The aim here is to find the biaxial strain in the (0001) plane that gives GePbAs2 (R3m) a volume per atom of 29.3 Å³, within 0.1 Å³. All runs use LDA, in SIESTA 5.4.2. The calculations cover only the settings -1.6, -0.8, 0, +0.8 and +1.6 %.

A first run is made at 0 %. The result is 29.8 Å³.

The result so far is too high. Since stretching a crystal usually gives it more volume, the next setting is -0.8 %. It gives 29.3 Å³. This is within the tolerance. The search ends here.